This entry determines, by calculations with r2SCAN in VASP, the strain along [100] under uniaxial stress that brings the effective electron mass of TiO2 (Pbca) to 1.422 mₑ within 0.007 mₑ. Results can be obtained at -0.75, 0, +0.75 and +1.5 % and at no other setting.

The initial run is made at 0 % and gives 1.371 mₑ. The value falls short of the target. As one run does not reveal the direction, −0.75 % is tried next, giving 1.418 mₑ. The result meets the target within the tolerance, and the search stops here, after two runs.